This entry seeks the biaxial strain in the (001) plane at which HfO2 (Pnma) has a minimum direct gap of 4.918 eV. A deviation of 0.006 eV is accepted. The runs use evGW0@r2SCAN in VASP. The structures used here come from an earlier relaxation with r2SCAN. Only the settings -2.4, -1.2, 0, +1.2 and +2.4 % are available for runs.

The search starts at 0 %. The value there is 4.976 eV.

This is too high. One run does not show which way to go. A second run at +2.4 % gives 5.034 eV.

A linear estimate from the last two runs puts the target near -2.4 %. The run is made at -2.4 %, the closest setting. The result is 4.919 eV.

This lies within the tolerance, and the search ends.